The task is to find the biaxial strain in the (100) plane at which W2MoSi6 (C222) has a density of 8.99 g/cm³. A deviation of 0.03 g/cm³ is allowed. Each run is a calculation with PBEsol, done in VASP. Only the following settings can be computed: -2.4, -1.2, 0, +1.2 and +2.4 %.

The first setting is −1.2 %. The value there is 8.93 g/cm³. The value so far is too low. We know that stretching a crystal usually lowers its density. So the next setting is −2.4 %, on the side this points to. It gives 9.09 g/cm³. Compare the neighbouring settings −2.4 % and −1.2 %. One result lies above 8.99 g/cm³ and one below. Neither is within the tolerance, so no setting fits. The nearer result belongs to −1.2 %: 8.93 g/cm³. A straight line between them meets the target at about −1.7 %.